Among 9 crystals that contain silicon, we look for a minimum direct gap of 3.879 eV, within 0.100 eV. The minimum direct gap of each candidate is calculated in turn, with HSE06 in VASP.

From earlier calculations we already know the formation energy of every candidate. These values are collected in the following table.

| candidate | formation energy (eV/atom) |
|---|---|
| Y3Si5N9O (Pbcm) | -1.717 |
| Zr2TiSiO8 (Cmm2) | -3.208 |
| CuAgHgSiTe4 (I-4) | -0.219 |
| Hf3Si3N8 (C2) | -1.334 |
| CdCu2SiTe4 (Ama2) | -0.285 |
| MgCuAgSiSe4 (I-4) | -0.657 |
| Au2HgSiTe3S (Cm) | -0.155 |
| CdCuAgSiSe4 (I-4) | -0.502 |
| BaSiO3 (cubic perovskite) | -2.610 |

Earlier results for crystals that contain silicon show that those with a higher formation energy mostly have a smaller minimum direct gap. We use this to guide the choice. Our first calculation is for BaSiO3, with a result of 3.308 eV. Too low. We therefore choose Zr2TiSiO8, with a lower formation energy of -3.208 eV/atom, and obtain 3.871 eV. That is within the tolerance, so this crystal is the one we wanted.